The question here is which of 13 crystals of three elements has an effective hole mass of 1.1 mₑ, within 0.1 mₑ. The effective hole mass is calculated for one candidate at a time with LDA in VASP.

Earlier calculations already provide the band gap for every candidate, and these values are collected in the following table.

| candidate | structure | band gap (eV) |
|---|---|---|
| Al3AsP2 | P3m1 | 1.205 |
| Ga2AsP | P-4m2 | 1.073 |
| Mg2SeS | R-3m | 1.876 |
| ZrSnO3 | cubic perovskite | 1.692 |
| GaIn2P3 | Cc | 0.930 |
| Y2InN3 | P-3m1 | 0.554 |
| LiGe3P3 | Pmc2_1 | 0.633 |
| ZrGeO4 | Pmmn | 1.290 |
| AlCuO2 | R-3m | 2.156 |
| GaAlAs2 | P-4m2 | 1.020 |
| PtSnS4 | P2/m | 0.549 |
| NbGaO4 | P-4m2 | 2.376 |
| GdGaO3 | R3c | 2.930 |

In earlier results for crystals of three elements, crystals whose band gap is larger mostly have an effective hole mass that is larger, which serves as a guide for the selection.

1. The first calculation, for ZrSnO3, yields 0.4 mₑ.
2. With the last result too low, NbGaO4 is chosen next for its larger band gap of 2.376 eV. Its calculation gives 1.1 mₑ.

The result matches the target of 1.1 mₑ within the tolerance, so the search stops with this crystal.